## Choice of share of Te replaced by Se for a target density in FeTe2 (Pnnm)

We look for the share of Te replaced by Se at which FeTe2 (Pnnm) has a density of 8.369 g/cm³, within 0.040 g/cm³. The runs use PBEsol in the unnamed plane-wave code. Admissible settings: 0, 25, 50, 75 and 100 %. No intermediate values can be computed.

Starting at 25 % gives 8.230 g/cm³. This is too low. One run does not show which way to go, so a second run is made at 0 %. It gives 8.453 g/cm³. No setting meets the tolerance. The target 8.369 g/cm³ lies between the results for 0 % and 25 %, which are neighbours, but neither result is close enough. The closest is 0 %, with 8.453 g/cm³. A straight line between the two results reaches the target at about 9 %.